### Determination of the biaxial strain in the (001) plane at which TaGa3 (I4/mmm) attains a target density

The question addressed here was at which biaxial strain in the (001) plane the density of TaGa3 (I4/mmm) would equal 10.641 g/cm³ to within 0.020 g/cm³. It was answered with PET-MAD-S 1.6 calculations in UPET. The grid of settings comprised -1.2, 0, +1.2 and +2.4 % only.

The search began at +1.2 %, where the value was 10.317 g/cm³. The run so far had given a value that was too low. The next setting, 0 %, was taken on the side indicated because stretching a crystal usually lowers its density. It yielded 10.480 g/cm³. A linear estimate from the last two runs placed the target near -1.2 %, so the next run was made at -1.2 %, the closest available setting. It gave 10.632 g/cm³. This was within the tolerance, and the search ended.